I look for the biaxial strain in the (0001) plane that gives AlGa2InO6 (R3) a volume per atom of 10.29 Å³, within 0.01 Å³. Method: PBE, run in VASP 6.6.1. Runs are possible at -1.5, -1, -0.5 and 0 % only.

I begin with 0 % and get 10.43 Å³. So far the result is too high. I know that stretching a crystal usually gives it more volume. That points to -0.5 %, and there I got 10.36 Å³.

From a straight line through the last two runs: about -1.00 %. Next run at -1 %, the closest I can use. Result: 10.29 Å³. This is close enough to 10.29 Å³. The search ends after three runs.

All runs described above are listed below in the order I made them.

```
strain (%),volume per atom (Å³)
0,10.43
-0.5,10.36
-1,10.29
```